Finding the strain along [100] under uniaxial stress that gives SnO2 (rutile) a chosen maximum zone-centre phonon frequency without LO shift

For SnO2 (rutile), I searched for the strain along [100] under uniaxial stress that gives a maximum zone-centre phonon frequency without LO shift of 725.21 cm⁻¹ within 0.50 cm⁻¹, using calculations with PW91 in VASP 6.6.1. My calculations are limited to the settings -1.5, -0.75, 0, +0.75 and +1.5 %.

The first calculation was at 0 %, and the result was 723.45 cm⁻¹. With the value too low and only one point so far, I needed a second run to see the trend. At -1.5 % I got 727.03 cm⁻¹.

A straight line through the last two runs reaches the target at about -0.74 %. The nearest setting I could use was -0.75 %, and it gave 725.10 cm⁻¹. Because this result is within the tolerance of the target, I did not need any further runs.